The goal is a density of 5.997 g/cm³ for MnSi (P2_13), within 0.005 g/cm³. We look for the strain along [111] under uniaxial stress that gives it. The runs use PET-OMat-S in UPET 0.3.1. There are runs at -0.8, 0, +0.8 and +1.6 %. Those are the only settings we can use.

Start with 0 %. The value comes out at 5.966 g/cm³.

The value came out too low. What we know is that stretching a crystal usually lowers its density. So -0.8 % is the sensible next step. It gives 5.997 g/cm³. That is close enough to the target. The search took two runs.